Calculations with SevenNet at the SevenNet-l3i5 level were used to find the strain along [11-20] under uniaxial stress for which the density of SiSnC2 (P6_3mc) lies within 0.004 g/cm³ of 5.319 g/cm³. I could run the calculations only at the following settings: -1.5, -0.75, 0, +0.75 and +1.5 %.

The starting point was 0 %, where the value came out as 5.361 g/cm³.

It is known that stretching a crystal usually lowers its density. Because the current value was too high, this pointed to +1.5 % as the next setting, and the run there gave 5.320 g/cm³. This is within the tolerance, so the search ended there after two runs.